To find the biaxial strain in the (001) plane that brings the volume per atom of Cd3SnTe2Se2 (C2/m) to 25.195 Å³ (within 0.040 Å³), a series of PET-OMAD-S calculations was run in UPET. Only the following settings can be checked: -1, 0, +1 and +2 %.

A first calculation at 0 % returns 25.504 Å³. So far the value is too high, and stretching a crystal usually gives it more volume. On that basis -1 % is next. Outcome: 25.207 Å³. That is within tolerance of the target, so the search stops here.